The question here is which of 15 crystals that contain phosphorus has a band gap of 1.964 eV to within 0.070 eV. We calculate the band gap candidate by candidate with GLLB-SC, using GPAW. We used structures that had previously been relaxed with PBE. Below, the candidates are listed together with their known mean atomic mass.

| candidate | mean atomic mass (u) |
|---|---|
| ScInPN (P3m1) | 51.2 |
| GaIn2AsP2 (Imm2) | 72.7 |
| Ga3AsP2 (C222_1) | 57.7 |
| Al3BP4 (P-43m) | 27.0 |
| AlInP2 (R3m) | 50.9 |
| AlGa2P3 (I-4m2) | 43.2 |
| Ga2AsP (R3m) | 61.3 |
| Al3Ga3AsP5 (P1) | 43.3 |
| Ga8SbP7 (Cm) | 56.0 |
| Al2Ga2AsP3 (Pmm2) | 45.2 |
| Al2GaP3 (Cc) | 36.1 |
| Al2GaInP4 (P-42m) | 45.3 |
| Ga4AsP3 (P-43m) | 55.8 |
| Li2TaPO6 (P4/m) | 32.2 |
| Ag5PS4Cl2 (Amm2) | 64.1 |

We are guided by earlier results for crystals that contain phosphorus, in which a higher mean atomic mass mostly came with a smaller band gap.

The first candidate is Ga4AsP3, with a band gap of 2.064 eV. To bring the result down, we pick a crystal with a higher mean atomic mass, namely Ga3AsP2 (57.7 u), and obtain 1.926 eV. This is close enough to 1.964 eV to satisfy the tolerance, and we take this crystal as the result.